Among 11 crystals that contain cadmium, we look for one with a bulk modulus of 65 GPa within 1 GPa, calculating candidates one at a time with Stillinger-Weber in LAMMPS 22 Jul 2025.

Earlier calculations give the following values of volume per atom for the candidates.

| candidate | structure | volume per atom (Å³) |
|---|---|---|
| Zn3Cd2Te4Se | R3m | 29.293 |
| ZnCd3Te2SeS | Cm | 28.530 |
| Cd2SeS | P-4m2 | 26.231 |
| Zn5CdSe2S4 | P3m1 | 21.606 |
| Zn2CdHgS4 | Cm | 22.240 |
| Cd4TeS3 | Pmm2 | 26.894 |
| Cd6HgTe6Se | Cm | 32.981 |
| Cd3Hg2Te3Se2 | R3m | 31.372 |
| Zn2Cd3HgTe6 | Cm | 31.957 |
| Zn3CdSe4 | P-4m2 | 23.934 |
| Zn2Cd2Hg2Se3S3 | Pc | 24.570 |

The choice uses the trend found earlier for crystals that contain cadmium: a larger volume per atom mostly comes with a lower bulk modulus.

First, Zn2CdHgS4 is calculated, giving 83 GPa. The value exceeds the target, so Cd4TeS3, with a larger volume per atom of 26.894 Å³, comes next and gives 56 GPa. Linearly, the last two results point to a volume per atom of about 25.343 Å³. Among the remaining candidates, Zn2Cd2Hg2Se3S3 (24.570 Å³) is closest. It gives 65 GPa. The search therefore ends here, with this crystal as the one sought.